**Searching films that contain silicon for a wanted electron affinity**

Which of 10 films that contain silicon has an electron affinity of 3.568 eV, within 0.040 eV? To find out, we calculate the electron affinity with r2SCAN in VASP 6.6.1, one candidate at a time. Earlier calculations already give the band gap of each candidate, as listed in the following table.

```
candidate        crystal structure              film  band gap (eV)
SiGe(10-10)                 P6_3mc  10.2 Å, H-capped            1.0
Ca2Si(111)            antifluorite             8.3 Å            1.1
SiGe2C(11-20)                 P3m1             7.1 Å            0.3
Si3Ge2Sn(11-20)               P3m1   8.1 Å, H-capped            1.4
SiO2(001)                 P4_12_12             8.9 Å            4.3
Si5Sn(11-20)                  P3m1   6.0 Å, H-capped            1.7
SiGe2(101)                I4_1/amd  11.6 Å, H-capped            1.2
NbSi3C4(11-20)                 R3m             6.3 Å            0.4
HfSiO4(110)               I4_1/amd             9.3 Å            5.1
Si2Sn(100)                   I-4m2   8.2 Å, H-capped            1.0
```

Among films that contain silicon, earlier results show that the electron affinity is mostly smaller when the band gap is larger. This guided which candidate we tried. We start with Si3Ge2Sn(11-20). Its electron affinity is 3.292 eV. That is too low. The next candidate should have a smaller band gap, so we choose SiGe(10-10), with 1.0 eV, and obtain 3.585 eV. This is the crystal we were looking for, so the search ends here after two runs.